## Searching crystals that contain nitrogen for a chosen band gap

We search 11 crystals that contain nitrogen for a band gap of 9.550 eV, within 0.200 eV. Candidates are calculated one by one with G0W0@PBE in VASP 6.6.1. Before these calculations, each structure was relaxed with LDA. As a guide, here is the known mean atomic mass of every candidate.

```
candidate          mean atomic mass (u)
Sc3InN4 (Cmmm)                    38.21
GaInN2 (Pmc2_1)                   53.14
Sc2AlInN4 (Pmm2)                  35.97
H4NF (P6_3mc)                      6.17
ScAl4GaN6 (P3m1)                  25.55
AlN (wurtzite)                    20.49
GaN (wurtzite)                    41.87
YScInN3 (P3m1)                    48.45
AlN (zinc blende)                 20.49
MgGeN2 (R3m)                      31.24
YScGa2N4 (P2/m)                   41.17
```

For crystals that contain nitrogen, earlier results show that a higher mean atomic mass mostly goes with a smaller band gap. This guides the choice.

We start with AlN (zinc blende), which gives 4.771 eV. That is too low. So we take a crystal with a lower mean atomic mass: H4NF, at 6.17 u. It gives 9.681 eV. The target was 9.550 eV, and this crystal meets it. We stop after two runs.